# Finding the pressure that gives AlW2N3 (Immm) a target lattice parameter a

This search asks at which pressure the lattice parameter a of AlW2N3 (Immm) reaches 2.787 Å, within 0.002 Å. PBEsol calculations in VASP answer it. A run is possible at 0, 4, 8, 12 and 16 GPa, and at no setting in between or beyond.

The first run, at 0 GPa, gives 2.830 Å. The value so far is too high. Since pressure usually shortens the lattice parameters, the search moves to 4 GPa, which gives 2.818 Å. The last two runs, joined by a straight line, point to about 14.3 GPa. The closest available setting, 16 GPa, gives 2.788 Å. That matches the target of 2.787 Å within the tolerance, and the search ends after three runs.

The following table records all runs from this section in the order they ran.

| pressure (GPa) | a (Å) |
|---|---|
| 0 | 2.830 |
| 4 | 2.818 |
| 16 | 2.788 |